### Screening films with (110) faces for a chosen surface energy

Out of 10 films with (110) faces, which has a surface energy of 1.178 J/m², within 0.040 J/m²? I computed candidates one after another with PET-MAD-S 1.6+D3(BJ) in UPET 0.3.1.

Previous calculations provide the mean nearest-neighbour distance for each candidate, listed below.

| candidate | crystal structure | film | mean nearest-neighbour distance (Å) |
|---|---|---|---|
| Na3Li3I2Cl4(110) | P2/m | 6.9 Å | 2.48 |
| LaSO(110) | Cmce | 10.9 Å | 2.21 |
| GaSb(110) | zinc blende | 8.8 Å | 2.63 |
| GaP(110) | zinc blende | 5.8 Å | 2.32 |
| BaSrSi4(110) | C222_1 | 20.0 Å | 2.66 |
| AlAs(110) | zinc blende | 10.1 Å | 2.43 |
| NbNO(110) | I4_1md | 4.2 Å | 1.88 |
| CdS(110) | zinc blende | 8.4 Å | 2.47 |
| AlSb(110) | zinc blende | 19.8 Å | 2.65 |
| Ba2MgSO6(110) | Fm-3m | 8.2 Å | 1.93 |

For films with (110) faces, previous calculations show mean nearest-neighbour distance and surface energy mostly moving in opposite directions: a larger mean nearest-neighbour distance, a lower surface energy. The choice follows from that.

NbNO(110) goes first and gives a surface energy of 2.031 J/m².

Too high. A larger mean nearest-neighbour distance should help, so GaP(110) (2.32 Å) comes next and yields 1.093 J/m².

By a linear estimate the target needs a mean nearest-neighbour distance of about 2.28 Å. I ran LaSO(110) (2.21 Å), the nearest remaining, and got 1.163 J/m².

So this one matches 1.178 J/m², and the search ends here.